At which pressure does the product of resistivity and mean free path of Li (bcc) reach 8.65 ×10⁻¹⁶ Ω m², within 0.06 ×10⁻¹⁶ Ω m²? AM05 calculations in Elk 10.4.9 answer this. Before these calculations, all structures had been relaxed with PBE. No setting other than 0, 1, 2 and 4 GPa can be run.

At 1 GPa, the first run yields 9.00 ×10⁻¹⁶ Ω m². Above the target, and with one run the way to go is unclear. The run at 2 GPa gives 8.67 ×10⁻¹⁶ Ω m². The result lies close enough to 8.65 ×10⁻¹⁶ Ω m², within the tolerance, and the search is complete.